### Which of the crystals that contain indium has the wanted effective hole mass

The task is to find which of 11 crystals that contain indium has an effective hole mass of 0.44 mₑ, within 0.08 mₑ. The effective hole mass is calculated for one candidate at a time, with PBE in ABINIT.

For reference, the table lists the minimum direct gap of each candidate, taken from earlier calculations.

```
candidate            minimum direct gap (eV)
YScAlInN4 (Cm)                           1.6
YAl2In3N6 (Cm)                           1.0
AlGaIn2O6 (R3)                           2.0
InP (zinc blende)                        0.4
ScZnInO4 (R3m)                           1.7
AlGa3In4N8 (Pm)                          0.4
InPS4 (I-4)                              2.4
Al5InP6 (P31m)                           2.1
YSc2InN4 (P4mm)                          0.5
Li2In2SiGe3O12 (P1)                      2.9
VInSi2O8 (I-4m2)                         1.1
```

Since earlier results for crystals that contain indium show that a larger minimum direct gap mostly comes with a larger effective hole mass, we choose the next candidate with this in mind.

The search starts with InP, for which the result is 0.09 mₑ. That is too low, so the next candidate should have a larger minimum direct gap: YSc2InN4, with 0.5 eV, which gives 0.39 mₑ. This is the crystal we were looking for, so the search ends here after two runs.